### Screening crystals that contain calcium for a wanted band gap

Goal: a band gap of 5.128 eV ± 0.080 eV among 8 crystals that contain calcium. Candidates are calculated one by one (PBE, GPAW 26.7.0). All structures had been relaxed with r2SCAN first.

The table gives the known mean atomic mass for every candidate.

```
candidate   structure  mean atomic mass (u)
CaCO3            R-3c                    20
SrCa2Ti3O9       Amm2                    30
CaC2             C2/c                    21
CaPt            P2_13                   118
CaCd2As2        P-3m1                    83
CaCuP        P6_3/mmc                    45
CaPd2As2       I4/mmm                    81
CaTiAl2O6      P4/mmm                    24
```

Earlier results for crystals that contain calcium show that those with a higher mean atomic mass mostly have a smaller band gap. This guides the choice. The first candidate is CaPd2As2, with a band gap of 0.000 eV. Too low. Next is CaCO3, whose mean atomic mass is lower (20 u). Result: 5.126 eV. The result meets 5.128 eV within the tolerance, and this crystal is the one looked for.